We have 15 crystals of space group Pm-3m that contain nitrogen, and we want to find one with a maximum zone-centre phonon frequency without LO shift of 370.9 cm⁻¹, within 10.0 cm⁻¹. The maximum zone-centre phonon frequency without LO shift is calculated with PBEsol in Quantum ESPRESSO 7.5, one candidate at a time.

Here are the candidates together with their bulk moduli, taken from earlier calculations.

\begin{tabular}{lr}
\hline
candidate & bulk modulus (GPa) \\
\hline
MgHf3N4 & 264.2 \\
Zr3HfN4 & 275.3 \\
La3InN & 72.1 \\
Co3PbN & 168.8 \\
InNi3N & 210.5 \\
Sc3MoN & 128.1 \\
GaCd3N & 74.2 \\
HfNb3CN3 & 320.4 \\
NbSi3N4 & 206.3 \\
V4C3N & 333.4 \\
Sc3InN & 115.3 \\
Hf3CuN4 & 274.2 \\
Ti3InN4 & 260.1 \\
Zr4CN3 & 262.3 \\
Hf3CdN4 & 257.4 \\
\hline
\end{tabular}

Among crystals of space group Pm-3m that contain nitrogen, a higher bulk modulus mostly goes together with a higher maximum zone-centre phonon frequency without LO shift, as earlier results show. This gives us a useful hint for choosing the next candidate. Our first choice is InNi3N, and the calculation gives 536.9 cm⁻¹. Since the value exceeds the target, the next candidate should have a lower bulk modulus. The calculation for La3InN, whose bulk modulus is 72.1 GPa, gives 313.4 cm⁻¹. The last two results define a straight line, and that line meets the target at a bulk modulus of about 107.7 GPa. Of the remaining candidates, Sc3InN, with 115.3 GPa, is the best match. It gives 488.1 cm⁻¹. From a straight line through the two most recent results, we aim for a bulk modulus of about 86.3 GPa. The nearest candidate left is GaCd3N, at 74.2 GPa, and the calculation gives 369.8 cm⁻¹. The calculation for GaCd3N gives 369.8 cm⁻¹, which is close enough to 370.9 cm⁻¹. We are done after four runs.